## Which crystal to pick among crystals of space group Cmc2_1 that contain oxygen for a target density

This entry follows a search among 15 crystals of space group Cmc2_1 that contain oxygen for a density of 6.207 g/cm³, to within 0.100 g/cm³. Each candidate was calculated in turn with r2SCAN in VASP.

We already know the mean atomic mass for all candidates, as shown below.

| candidate | mean atomic mass (u) |
|---|---|
| Li2SiO3 | 15.0 |
| In4CO4 | 59.5 |
| Si2N2O | 20.0 |
| MgZn3O4 | 35.6 |
| NaCuO2 | 29.6 |
| Li2GeO3 | 22.4 |
| Zn2CdO3 | 48.5 |
| MgCd3O4 | 53.2 |
| Al4CO4 | 20.4 |
| LaY2AlO6 | 44.0 |
| Mg3Zr2O7 | 30.6 |
| Li2SnO3 | 30.1 |
| Na2VO3 | 24.2 |
| Ti2N2O | 27.9 |
| BaSrSnO4 | 58.2 |

For crystals of space group Cmc2_1 that contain oxygen, previous calculations suggest a simple rule: where the mean atomic mass is higher, the density is mostly higher. The next candidate is picked accordingly. The search begins with Li2GeO3, which gives 3.537 g/cm³. Too low, so we looked for a higher mean atomic mass. The choice is MgCd3O4, whose mean atomic mass is 53.2 u, and the result is 5.862 g/cm³. The last two results, joined by a straight line, suggest a mean atomic mass of about 57.8 u. The nearest candidate still available is BaSrSnO4 at 58.2 u. It gives 6.150 g/cm³. That settles it. This crystal is the one looked for, after three runs in total.